Target: a uniaxial stress of -3.5 GPa for ZrHfTi2Si4Ge4 (C2), with a tolerance of 0.3 GPa. The setting to vary is the strain along [100] under uniaxial stress, and the calculations use CHGNet 0.3.0 in the chgnet package. We can only run the calculations at -2.4, -1.2, +1.2 and +2.4 %.

The search opens with a run at -1.2 %, which gives -1.5 GPa.

The current value is too high. From physics, more stretching needs more tensile stress. That points us to -2.4 %, and the run gives -3.4 GPa.

The value lies within the tolerance of the target, so no further runs are needed.